Finding the share of Pt replaced by Ru that gives Pt (fcc) a set longitudinal speed of sound

We want the share of Pt replaced by Ru at which the longitudinal speed of sound of Pt (fcc) reaches 6.26 km/s, within 0.20 km/s. PET-OMAD-S calculations in UPET 0.3.1 answer this. Only a fixed set of settings is available: 0, 25, 50, 75 and 100 %.

The first run, at 100 %, gives 6.91 km/s. The first run used a setting at one end of the range and gave a value that is too high. Only settings on one side remain. The next run therefore uses 50 %, which gives 5.45 km/s. We draw a straight line through the last two results. It hits the target near 78 %. We run at 75 %, the closest setting, and get 6.19 km/s. This meets the target of 6.26 km/s. The search ends.